Here we search among crystals. There are 11 crystals that contain oxygen to choose from. We want a band gap of 6.7 eV (within 0.2 eV). Each calculation uses GPAW with PBEsol+D3 and covers one candidate. A note on structures. These were relaxed with PBEsol before the calculations here. To guide the choice, we use the mean atomic mass. It is known for all candidates, as listed below.

```
candidate           mean atomic mass (u)
NaNO3 (R-3c)                        17.0
BiO2 (C2/c)                         80.3
CuBiTeO (P4/nmm)                   104.0
RbLaSn2O6 (P4/mmm)                  55.8
CaZn3O4 (P3m1)                      37.5
Ge2SnO6 (C2)                        40.0
SiGeO4 (Cmmm)                       27.5
Si2GeSnO8 (Immm)                    31.3
Mg2ZnCdO4 (Pm)                      36.3
CO2 (P4_12_12)                      14.7
Al3GaO6 (R3)                        24.7
```

For crystals that contain oxygen, past results show a trend. When the mean atomic mass is higher, the band gap is mostly smaller. We let this guide the search.

We begin with Ge2SnO6. Its calculated band gap is 2.6 eV.

To bring the value up, the next candidate has a lower mean atomic mass: CO2 (14.7 u). The result is 6.7 eV.

We have found the crystal we were looking for. The search is over.